**Screening films that contain tellurium for a particular electron affinity**

Here, 13 films that contain tellurium are candidates for an electron affinity of 4.01 eV, with a tolerance of 0.04 eV. Their electron affinities are calculated singly with r2SCAN, run in VASP 6.6.1, until one fits. The geometries were not optimised in these calculations but taken from an earlier relaxation with LDA.

For each candidate, the band gap is already known from previous calculations:

| candidate | crystal structure | film | band gap (eV) |
|---|---|---|---|
| Ge5Te4S(010) | Cm | 4.1 Å | 0.649 |
| Cd3TeSe2(10-10) | – | 11 Å, Te at the surface | 1.182 |
| Sc2GeTe3Se(010) | Imm2 | 8.6 Å | 0.335 |
| Sc2GeTe2Se2(100) | Imm2 | 8.3 Å | 0.495 |
| Sb4Te3S3(010) | C2/m | 4.1 Å | 1.522 |
| MgZn2TeS2(010) | – | 12 Å, Te at the surface | 1.698 |
| CdTe(110) | zinc blende | 11.4 Å | 1.853 |
| Pb3TeSeS(11-20) | P3m1 | 8.6 Å | 1.294 |
| Fe3Te2S4(001) | – | 8 Å, Te at the surface | 0.380 |
| Hg2TeSe(11-20) | P3m1 | 8.8 Å | 1.072 |
| SnPb2TeSe2(110) | I4/mmm | 12.2 Å | 0.426 |
| ZnCd2Hg3Te6(010) | Cm | 20.2 Å | 1.022 |
| ZnTe(110) | zinc blende | 10.6 Å | 2.042 |

In films that contain tellurium, as earlier calculations show, a larger band gap mostly coincides with a smaller electron affinity. The search takes this tendency as its guide. The first calculation, for Hg2TeSe(11-20), yields 4.27 eV. The last result lies above the target, which points to a crystal with a larger band gap. Sb4Te3S3(010), at 1.522 eV, produces 3.52 eV. The target should lie near a band gap of 1.228 eV, by a straight line through the last two results. Cd3TeSe2(10-10) has 1.182 eV, the nearest value left. The calculation gives 4.03 eV. With this value close to 4.01 eV, the search has found its crystal after three runs.